The question here is at which share of Zn replaced by Mg the linear thermal expansion coefficient at 300 K of LiZnAs (half-Heusler) reaches 16.49 ×10⁻⁶/K, within 0.06 ×10⁻⁶/K. We answer it with PBEsol calculations in VASP. Only a fixed set of settings is available for runs, namely 0, 25, 50, 75 and 100 %.

We start at 100 % and get 15.31 ×10⁻⁶/K.

With the first run at one end of the range and its value too low, the remaining choices all lie on one side. Running 75 % gives 15.76 ×10⁻⁶/K.

A straight line through the last two runs reaches the target at about 34 %. The nearest available setting is 25 %, which gives 16.26 ×10⁻⁶/K.

Drawing a straight line through the last two results puts the target near 2 %. We run the closest setting, 0 %, and get 16.47 ×10⁻⁶/K.

With that, the result is inside the tolerance and no further runs are needed.

Here are all the runs described above, in the order we did them:

<table>
<tr><th>share replaced (%)</th><th>linear thermal expansion at 300 K (×10⁻⁶/K)</th></tr>
<tr><td>100</td><td>15.31</td></tr>
<tr><td>75</td><td>15.76</td></tr>
<tr><td>25</td><td>16.26</td></tr>
<tr><td>0</td><td>16.47</td></tr>
</table>